Locating the thickness of a hydrogen-capped film with (110) faces at which C (diamond) reaches a target minimum direct gap

The question is which thickness of a hydrogen-capped film with (110) faces brings the minimum direct gap of C (diamond) to 2.80 eV, within 0.04 eV. Calculations with PBEsol in Quantum ESPRESSO answer it. The crystal structures were relaxed beforehand with PBE. The available settings are limited to 3.8, 6.3, 8.8 and 11.4 Å.

Run 1 at 8.8 Å yields 2.14 eV. This is below the target. To find which way to go, a second run follows at 3.8 Å. It gives 2.80 eV. The result lies within tolerance. Total: two runs.